## Search over biaxial strain in the (10-10) plane for a target mean nearest-neighbour distance of Al2GaInO6 (R3)

We search for the biaxial strain in the (10-10) plane that brings the mean nearest-neighbour distance of Al2GaInO6 (R3) to 1.930 Å ± 0.002 Å, using PBE in VASP. The accessible settings are limited to -3, -2, -1 and 0 %.

A first calculation at 0 % returns 1.939 Å.

The current value is too high. It is known that stretching a crystal usually moves its atoms apart. Accordingly, -2 % comes next and yields 1.919 Å.

By a linear estimate, the target lies at about -0.9 %. The next run uses -1 %, the nearest available, and gives 1.929 Å.

With the result this close to 1.930 Å, within the tolerance, no further runs are needed. The search took three runs.